# Mean nearest-neighbour distance of Al2Ru (I4/mmm) as a function of strain along [100] under uniaxial stress

The question considered here is at which strain along [100] under uniaxial stress the mean nearest-neighbour distance of Al2Ru (I4/mmm) reaches 2.6030 Å, to within 0.0009 Å. It is answered by calculations with PBEsol in CP2K. Calculations can be performed only at the following settings: -1, 0, +1 and +2 %.

The first run, at 0 %, gives 2.5909 Å.

The value obtained so far is too low. Since stretching a crystal usually moves its atoms apart, the next run is made at +2 %, which gives 2.6033 Å.

This result agrees with the target of 2.6030 Å within the tolerance, and the search ends after two runs.

Interpolated between the runs, the exact target of 2.6030 Å lies at approximately +1.95 %.